**Finding a target formation energy in crystals that contain aluminium**

This search covers 10 crystals that contain aluminium. The target is a formation energy of -1.2980 eV/atom, within 0.0500 eV/atom, and each candidate gets its own PET-OMAD-S+D3(BJ) run in UPET 0.3.1. Here is the mean nearest-neighbour distance of each candidate, taken from earlier calculations.

\begin{tabular}{lrr}
\hline
candidate & structure & mean nearest-neighbour distance (Å) \\
\hline
ScAl4InN6 & Cm & 1.91 \\
AlGaInAs3 & Cm & 2.46 \\
Al5BN6 & R32 & 1.73 \\
AlGaIn2Sb4 & R3m & 2.68 \\
Al2In2Sb3As & Cmm2 & 2.58 \\
Al4Te2SeS & P3m1 & 2.50 \\
AlInSbAs & Ima2 & 2.55 \\
Sc2Al3GaN6 & P3m1 & 2.08 \\
AlB3SbAs3 & R3m & 2.17 \\
Al2Ga5InS8 & P3m1 & 2.34 \\
\hline
\end{tabular}

For crystals that contain aluminium, those with a larger mean nearest-neighbour distance mostly have a higher formation energy. We use this to choose the next candidate. We start with AlGaInAs3, which gives -0.2428 eV/atom. Since the result is too high, the next candidate has a smaller mean nearest-neighbour distance: ScAl4InN6, at 1.91 Å, giving -1.3091 eV/atom. That is the crystal we were after. The search ends.